## Search over biaxial strain in the (001) plane for a target mean nearest-neighbour distance of ZrHf2TiO8 (P-42m)

Runs with MACE-MPA-0 in MACE 0.3.16 were carried out on ZrHf2TiO8 (P-42m) to find the biaxial strain in the (001) plane that gives a mean nearest-neighbour distance of 1.9946 Å, within 0.0020 Å. Only the settings -2.4, -1.2, 0, +1.2 and +2.4 % are available for the runs.

A first run was made at 0 %, giving 2.0081 Å. The result so far is too high. Given that stretching a crystal usually moves its atoms apart, the appropriate next setting is -2.4 %, and the value obtained with it is 1.9843 Å. According to a straight line through the last two points, the target lies at about -1.4 %. A run at the nearest setting, -1.2 %, yielded 1.9959 Å. This agrees with the target of 1.9946 Å within the tolerance. The search is therefore completed, after three runs.